Finding the share of Al replaced by Si at which Al2PN (R3m) reaches a given lattice parameter a

In this example, the share of Al replaced by Si is sought at which the lattice parameter a of Al2PN (R3m) reaches 3.468 Å, within 0.003 Å. The question is answered by calculations with PBEsol in CP2K 2026.2. For this question, the settings at which runs can be carried out are 0, 7.14, 12.5 and 25 %, and no others.

The search is started at 7.14 %, where 3.460 Å is obtained.

Since the value is too low and the right direction is not yet known, a second run is made at 25 %. This gives 3.437 Å.

A straight line through the last two runs reaches the target at about 0.9 %. The nearest setting available is 0 %, where 3.474 Å is obtained.

No available setting gives a result within the tolerance. The target, 3.468 Å, falls between the results of 0 % and 7.14 %, which are adjacent settings. Of these, 0 % comes closest, with 3.474 Å. If a straight line is drawn between the two results, it meets the target at roughly 3.1 %.